Out of 13 crystals of space group P3m1 that contain sulfur, we want one whose elastic constant C11 comes to 85 GPa, with a tolerance of 2 GPa. The elastic constant C11 is computed with PBE in Quantum ESPRESSO, one candidate after another. Earlier calculations give the mean nearest-neighbour distance for each of the candidates, as listed below.

```
candidate	mean nearest-neighbour distance (Å)
Ca2Zn2SeS3	2.512
CaZnCdS3	2.486
LaLuSO2	2.226
MgZn2HgS4	2.412
LaBiS3	2.841
ZnCdHgS3	2.467
Mg3Se2S	2.527
MgCdSeS	2.525
Mg3HgSeS3	2.507
BeCdSeS	2.310
ZnBeS2	2.175
ZnBeCdS3	2.263
Be3HgS4	2.150
```

We can use a trend from earlier results here. For crystals of space group P3m1 that contain sulfur, those with a larger mean nearest-neighbour distance mostly have a lower elastic constant C11.

The search begins with Be3HgS4. Its elastic constant C11 is 125 GPa. The value is above the target, so we go to a larger mean nearest-neighbour distance. CaZnCdS3, with 2.486 Å, gives 69 GPa. A linear estimate from the last two results points to a mean nearest-neighbour distance of roughly 2.390 Å. The closest candidate left is MgZn2HgS4, at 2.412 Å, which gives 89 GPa. Drawing a straight line through the last two points, we expect the target near a mean nearest-neighbour distance of 2.427 Å. We pick ZnCdHgS3 (2.467 Å), the nearest remaining, and get 84 GPa. This is the one we were looking for, found after four runs.